For SiPb5C2 (P3m1), the biaxial strain in the (0001) plane giving a volume per atom of 23.73 Å³ (within 0.04 Å³) is determined by r2SCAN calculations in the unnamed code. Only the settings -1.5, -0.75, 0, +0.75 and +1.5 % are accessible to the calculations.

The run at 0 % comes first and gives 23.36 Å³. The value so far is too low. Since stretching a crystal usually gives it more volume, the next setting is +0.75 %, which gives 23.51 Å³. The last two runs, joined by a straight line, point to about +1.85 %. The nearest setting, +1.5 %, gives 23.75 Å³. This is within tolerance of the target, 23.73 Å³, and the search ends after three runs.